Among 8 crystals that contain zirconium, we search for an effective electron mass of 0.54 mₑ, with a tolerance of 0.02 mₑ. The effective electron mass is calculated for one candidate after another, with rVV10 in the unnamed code.

The following table gives the band gap of every candidate, taken from earlier calculations.

```
candidate  structure  band gap (eV)
Sr2ZrHfO6       Amm2            3.6
ZrPtS4          C2/m            0.4
ZrHfS4         P-3m1            0.8
ZrPt3S8        P-3m1            0.6
ZrSn3S8        P-3m1            0.9
ZrPtS4          P2/m            0.6
ZrTiSe3S3         Pm            0.4
ZrTiP2Cl2         Pm            1.4
```

Among crystals that contain zirconium, a larger band gap mostly goes with a larger effective electron mass. This is known from earlier results. It guided my choice.

The search begins with ZrPtS4 (P2/m). Its effective electron mass is 0.42 mₑ. The value is too low, so the next crystal needs a larger band gap. We try ZrSn3S8 (0.9 eV) and get 0.54 mₑ. This result is within the tolerance, so the search is over. This is the crystal we wanted.